**Crystals that contain gallium screened by formation energy**

We look for a formation energy of −2.1215 eV/atom, within 0.0900 eV/atom, among 10 crystals that contain gallium. The formation energy is calculated with MACE-MPA-0 in MACE 0.3.16, one candidate at a time.

The table below lists the volume per atom for every candidate, taken from earlier calculations.

| candidate | structure | volume per atom (Å³) |
|---|---|---|
| Mg2Al3GaO8 | Cm | 10.3 |
| AlGaBP3 | Imm2 | 17.5 |
| NaGa2AgSe4 | I-4 | 26.7 |
| Y4GaN5 | R-3m | 13.7 |
| Al2Ga4As5P | P3m1 | 23.2 |
| Al2Ga2As3P | R3m | 22.8 |
| AlGaIn6P8 | Pm | 25.2 |
| AlGa3P2N2 | P3m1 | 15.6 |
| LaLuGa2O6 | P4/mmm | 11.5 |
| GaAuGeSe4 | I-4 | 25.9 |

We can lean on earlier results for crystals that contain gallium. In those, crystals with a larger volume per atom mostly had a higher formation energy. The choice follows this trend.

We begin with AlGaBP3 and get −0.2708 eV/atom. We are above the target. So we look for a smaller volume per atom. Mg2Al3GaO8, at 10.3 Å³, gives −2.7353 eV/atom. A linear estimate through the last two points gives a volume per atom of about 12.1 Å³. Among the remaining crystals, LaLuGa2O6 is nearest (11.5 Å³). We get −2.6283 eV/atom. From the last two results, a straight line points to a volume per atom of roughly 17.2 Å³. We take AlGa3P2N2, with 15.6 Å³, as the closest. It gives −0.4442 eV/atom. A straight line through the last two results puts the target at a volume per atom of about 12.5 Å³. Of the crystals left, Y4GaN5 comes nearest, at 13.7 Å³. It gives −1.3488 eV/atom. So far the results point to a window. The wanted crystal should have its volume per atom between 11.5 Å³ and 13.7 Å³. That follows from the data and from the rule we searched by. But no untried candidate sits in that window, so the search closes empty. Closest so far: LaLuGa2O6, with −2.6283 eV/atom.